We want the pressure at which the density of SrSnO3 (Imma) comes to 6.526 g/cm³, give or take 0.020 g/cm³. Calculations with WC in SIESTA 5.4.2 should tell us. We can run the calculations at 0, 2.5, 5, 7.5 and 10 GPa and at no other settings.

We start at 5 GPa and get 6.443 g/cm³.

So far the result is too low. We know that pressure raises the density, so that points to 10 GPa as the next setting. It gives 6.620 g/cm³.

A linear estimate from the last two points puts the target near 7.3 GPa, so we run the closest setting, 7.5 GPa, and get 6.533 g/cm³.

The search ends here, since this is within the tolerance. Total: three runs.

The table below lists every run from this memo in the order it was carried out.

```
pressure (GPa),density (g/cm³)
5,6.443
10,6.620
7.5,6.533
```